I wanted to find the pressure at which the lattice parameter c of WMoTe4 (P-6m2) reaches 13.63 Å, within 0.04 Å, using rev-vdW-DF2 calculations in VASP. My runs are restricted to a fixed set of settings, namely 0, 1.5, 3, 4.5 and 6 GPa.

The first run, at 4.5 GPa, gave 13.45 Å. At this point the result is too low. I know that pressure usually shortens the lattice parameters, so the next setting to try is 1.5 GPa. It gave 13.79 Å. From a straight line through the last two runs I expected the target near 2.9 GPa. The run at 3 GPa, the nearest setting, gave 13.60 Å. The result lies within the tolerance of the target, so no further runs are needed.